Matching a target maximum zone-centre phonon frequency without LO shift within crystals of two elements

The task is to find, among 9 crystals of two elements, one with a maximum zone-centre phonon frequency without LO shift of 671.5 cm⁻¹ to within 40.0 cm⁻¹. I run HSE06+D3(BJ) in the unnamed code for one candidate after another.

The mean nearest-neighbour distance of each candidate is known from earlier calculations and is listed below.

```
candidate,structure,mean nearest-neighbour distance (Å)
SO2,Aea2,1.4317
In2Se3,Cmc2_1,2.5851
In2O3,Cmc2_1,2.0907
SnO2,CdI2 type,2.0763
SeO2,Aea2,1.6102
C5F4,P2_1/c,1.3314
GaSe,C2/m,2.4309
TeO2,Aea2,1.8905
HfO2,CdI2 type,2.0906
```

The choice follows what earlier results show for crystals of two elements, namely that the maximum zone-centre phonon frequency without LO shift tends to fall as the mean nearest-neighbour distance rises. For SO2, the first candidate, the maximum zone-centre phonon frequency without LO shift comes out as 1376.7 cm⁻¹. The result is above the target. Next is HfO2, with a larger mean nearest-neighbour distance of 2.0906 Å, which gives 577.5 cm⁻¹. The straight line through the last two results crosses the target at a mean nearest-neighbour distance near 2.0131 Å. The nearest candidate still open is SnO2, with 2.0763 Å, and its result is 541.4 cm⁻¹. The result for SnO2 moved away from the target, against the rule of thumb, so the mean nearest-neighbour distance is not all that counts. I continue the search. As the value is below the target, TeO2 is tried next, having a smaller mean nearest-neighbour distance (1.8905 Å). It yields 663.7 cm⁻¹. This crystal meets the target, and I end the search.